### Finding a match for a specified electron affinity among films with (001) faces

The goal was to identify which of 13 films with (001) faces has an electron affinity of 1.44 eV to within 0.20 eV. For this purpose, the electron affinity was calculated with HSE06@PBE in GPAW 26.7.0, one candidate after another. Prior to these calculations, the crystal structures were relaxed with PBEsol.

The candidates and their band gap, taken from earlier calculations, are summarised in the following table.

| candidate | crystal structure | film | band gap (eV) |
|---|---|---|---|
| BaSe(001) | rock salt | 13.1 Å | 2.7 |
| CdSnO3(001) | C2/m | 7.0 Å | 2.6 |
| Ge2PbSe3(001) | – | 9 Å, Ge at the surface | 1.1 |
| BaZrS3(001) | Pnma | 6.9 Å | 2.8 |
| K4NaCl5(001) | I4/m | 12.3 Å | 6.3 |
| Ba2ZrO4(001) | I4/mmm | 13.4 Å | 4.2 |
| BaLa2ZrO6(001) | P2_1/c | 9.0 Å | 4.0 |
| Ge(001) | P4_32_12 | 5.3 Å, H-capped | 2.6 |
| RbAuTe(001) | Pmma | 7.2 Å | 1.8 |
| Ba2SnO4(001) | I4/mmm | 19.9 Å | 4.0 |
| Na3AsS4(001) | I-43m | 17.5 Å | 2.7 |
| K2MgH2F2(001) | I4/mmm | 6.6 Å | 4.3 |
| YGaO3(001) | C2/m | 18.1 Å | 3.3 |

Earlier results for films with (001) faces link a larger band gap to a smaller electron affinity in most cases, and this tendency served as a guide in choosing among them.

1. The search started with K4NaCl5(001), whose electron affinity comes out as 1.02 eV.
2. The value falls short of the target, and we therefore selected K2MgH2F2(001), whose band gap of 4.3 eV is smaller. Its calculation gives 0.73 eV.
3. Contrary to the rule of thumb, the result for K2MgH2F2(001) moved away from the target, indicating that the band gap is not the sole factor, and the search continued with the remaining candidates. As the value lies below the target, the search continued with BaLa2ZrO6(001), which has a smaller band gap of 4.0 eV and gives 1.45 eV.

With agreement within the tolerance, this crystal is the one sought, found after three runs.